# Finding a crystal with a chosen effective hole mass among crystals of space group C2/m

The task is to find, among 10 crystals of space group C2/m, a crystal whose effective hole mass is 2.01 mₑ within 0.06 mₑ. The calculations use mBJ in VASP 6.6.1. They are done one candidate at a time. These calculations use structures that were relaxed with r2SCAN.

For each candidate, earlier calculations provide the band gap. These values are collected below.

```
candidate     band gap (eV)
Ge3PbO8                1.90
V2ZnO6                 2.66
Y6Sc4GaInN12           1.43
Y3Sc4N7                1.01
Sc4AlInN6              1.92
ZrHfSn2S8              1.18
Cd2Pb3Se5              1.15
In2Ge2O7               4.32
TaPb2BiO6              2.87
Ge3SnO8                3.16
```

The trend holds within crystals of space group C2/m. Earlier results link a larger band gap to a larger effective hole mass in most cases. So the band gap guides the choice.

First candidate: V2ZnO6, with an effective hole mass of 1.51 mₑ.

The result is too low. TaPb2BiO6 has a larger band gap, namely 2.87 eV. It comes out at 0.53 mₑ.

This goes against the rule of thumb: TaPb2BiO6 lies further from the target. The band gap alone does not decide the outcome. We go on. We are below the target. We pick a crystal with a larger band gap. That is In2Ge2O7, with 4.32 eV, and it gives 2.00 mₑ.

This crystal is the one sought. The search took three runs.